Screening films with (100) faces that contain selenium for a target electron affinity

To find which of 10 films with (100) faces that contain selenium reaches an electron affinity of 4.092 eV within 0.040 eV, candidates are calculated in turn with PBEsol in VASP.

The band gap of each candidate is already known from earlier calculations and is listed in the table below.

```
candidate,crystal structure,film,band gap (eV)
Zn3CdHgSe5(100),Imm2,6.2 Å,1.22
Zr2SeO3(100),–,"10 Å, Se at the surface",0.62
Bi2SeO2(100),I4/mmm,3.9 Å,1.51
Cd2Hg3Te4Se(100),Imm2,9.1 Å,0.86
Zn5TeSeS3(100),Imm2,3.9 Å,1.78
MgCd2Se3(100),I-4m2,10.7 Å,1.60
BaSeS3(100),P2_1/m,5.4 Å,1.51
Zn2HgSe3(100),Imm2,4.1 Å,1.84
Be4CdSe5(100),I-4m2,7.4 Å,1.57
Sc2TeSe2(100),I-4m2,4.1 Å,1.28
```

Among films with (100) faces that contain selenium, a larger band gap has mostly gone together with a smaller electron affinity in earlier results, and the search uses this as a guide.

We begin with Cd2Hg3Te4Se(100), for which the calculation gives 4.254 eV.

The value is above the target. The next candidate therefore has a larger band gap: Zn3CdHgSe5(100), at 1.22 eV, gives 4.117 eV.

That value is close enough to the target of 4.092 eV, so this crystal is the one sought.